This brief records a search for the strain along [1-100] under uniaxial stress that brings the volume per atom of BaS (NiAs type) to 32.175 Å³, to within 0.020 Å³, using PBEsol as implemented in VASP 6.6.1. The admissible settings are limited to 0, +0.8, +1.6 and +2.4 %.

Starting at 0 %, the value obtained is 31.840 Å³. At this stage the result is too low. It is known that stretching a crystal usually gives it more volume. The search therefore moves to +1.6 %, where the value is 32.057 Å³. The straight line through the previous two results meets the target at about +2.47 %. Taking the nearest available setting, +2.4 %, the value obtained is 32.169 Å³. This lies within the tolerance, and the search ends here.

The table below lists all runs described above, in the order in which they were carried out.

| strain (%) | volume per atom (Å³) |
|---|---|
| 0 | 31.840 |
| 1.6 | 32.057 |
| 2.4 | 32.169 |